# Searching among films with (110) faces for a crystal with a given work function

Problem: which of 14 films with (110) faces has a work function of 4.27 eV, within 0.05 eV? I calculate the work function with PBEsol in VASP, one candidate at a time.

From earlier calculations, the candidates have the following mean nearest-neighbour distances.

```json
[
  {"candidate": "V2Ni3Pt3Si3Ge(110)", "crystal structure": "–", "film": "7 Å, V at the surface", "mean nearest-neighbour distance (Å)": 2.3580},
  {"candidate": "Al3Rh(110)", "crystal structure": "P4/mmm", "film": "4.0 Å", "mean nearest-neighbour distance (Å)": 2.5778},
  {"candidate": "Na2CdBi3(110)", "crystal structure": "–", "film": "14 Å, Cd at the surface", "mean nearest-neighbour distance (Å)": 3.3260},
  {"candidate": "ZnIrRuSn(110)", "crystal structure": "P4mm", "film": "6.6 Å", "mean nearest-neighbour distance (Å)": 2.6102},
  {"candidate": "Ti2ZnPd(110)", "crystal structure": "P4/mmm", "film": "4.5 Å", "mean nearest-neighbour distance (Å)": 2.6433},
  {"candidate": "Pd3Sn10Pb2(110)", "crystal structure": "–", "film": "8 Å, Pb at the surface", "mean nearest-neighbour distance (Å)": 2.7016},
  {"candidate": "TiAlCuIr(110)", "crystal structure": "–", "film": "8 Å, Ti at the surface", "mean nearest-neighbour distance (Å)": 2.5277},
  {"candidate": "MnAu4(110)", "crystal structure": "I4/m", "film": "4.5 Å", "mean nearest-neighbour distance (Å)": 2.6856},
  {"candidate": "Al4CoRh2Ru(110)", "crystal structure": "P4mm", "film": "8.3 Å", "mean nearest-neighbour distance (Å)": 2.4931},
  {"candidate": "Hf3Ni5Pd2Si5(110)", "crystal structure": "–", "film": "10 Å, Pd at the surface", "mean nearest-neighbour distance (Å)": 2.3763},
  {"candidate": "NaBi(110)", "crystal structure": "P4/mmm", "film": "12.0 Å", "mean nearest-neighbour distance (Å)": 3.3286},
  {"candidate": "CuTe(110)", "crystal structure": "rock salt", "film": "7.6 Å", "mean nearest-neighbour distance (Å)": 2.6101},
  {"candidate": "NiPt(110)", "crystal structure": "P4/mmm", "film": "7.6 Å", "mean nearest-neighbour distance (Å)": 2.5559},
  {"candidate": "Al(110)", "crystal structure": "fcc", "film": "17.0 Å", "mean nearest-neighbour distance (Å)": 2.8103}
]
```

Earlier results for films with (110) faces show that those with a larger mean nearest-neighbour distance mostly have a smaller work function. I use this to choose the next candidate. I start with Pd3Sn10Pb2(110), whose work function comes out as 3.97 eV. To bring the value up I need a smaller mean nearest-neighbour distance, so I calculate TiAlCuIr(110) (2.5277 Å) and find 4.25 eV. The result is within the tolerance, so this is the crystal I wanted.